# Using the strain along [1-100] under uniaxial stress to bring the uniaxial stress of MoP (WC type) to a wanted value

Problem: at which strain along [1-100] under uniaxial stress does the uniaxial stress of MoP (WC type) reach 4.434 GPa, within 0.500 GPa? We answer this with LDA calculations in CP2K 2026.2. Calculations are available only at the following settings: -1.5, -0.75, +0.75 and +1.5 %.

To start, we try -1.5 %, which gives -4.712 GPa. The value so far is too low. Because more stretching needs more tensile stress, the next setting should lie on the side this indicates, so we try +0.75 %. It gives 2.288 GPa. From a linear estimate based on the last two results, the target lies near +1.44 %. At +1.5 %, the closest setting, the result is 4.517 GPa. Since this result is within the tolerance of the target, no further run is needed.

Below, the runs just described are set out in the order they were performed.

```
strain (%)  uniaxial stress (GPa)
-1.5                       -4.712
0.75                        2.288
1.5                         4.517
```